This search finds the biaxial strain in the (001) plane for which LaYAl2O6 (P4/mmm) reaches a density of 5.647 g/cm³, with a tolerance of 0.020 g/cm³. Runs use PBE in Quantum ESPRESSO. The available settings are limited to -1.5, 0, +1.5 and +3 %. No other values can be run.

Starting at 0 % gives 5.864 g/cm³.

Stretching a crystal usually lowers its density. As the value is too high, +3 % is the next setting to try. It gives 5.637 g/cm³.

This is close enough to 5.647 g/cm³. The search is complete.